**Exercise: finding a wanted mean nearest-neighbour distance among crystals of space group P4/mmm**

We are given 11 crystals of space group P4/mmm. We look for one whose mean nearest-neighbour distance equals 2.7468 Å to within 0.0300 Å. Each candidate is calculated separately with SCAN in VASP 6.6.1. The table below gives the known mean atomic mass of every candidate.

| candidate | mean atomic mass (u) |
|---|---|
| CaZrSeO2 | 48.5 |
| TaNbC2 | 74.5 |
| Ba2ZrTiO6 | 51.0 |
| TaAg3 | 126.1 |
| ScInN2 | 46.9 |
| TiAl2PbO6 | 40.5 |
| TaWC2 | 97.2 |
| MnIr | 123.6 |
| HfAl2PbO6 | 53.6 |
| ZrAl2PbO6 | 44.8 |
| InP | 72.9 |

For crystals of space group P4/mmm, earlier results link the mean atomic mass to the mean nearest-neighbour distance. A higher mean atomic mass mostly comes with a larger mean nearest-neighbour distance. The search follows this trend. We start with HfAl2PbO6. The calculation gives 1.9729 Å. The result falls short of the target. The next candidate should have a higher mean atomic mass. We take TaAg3, whose mean atomic mass is 126.1 u, and obtain 2.7457 Å. The result agrees with the target 2.7468 Å within the tolerance. The search ends with this crystal after two runs.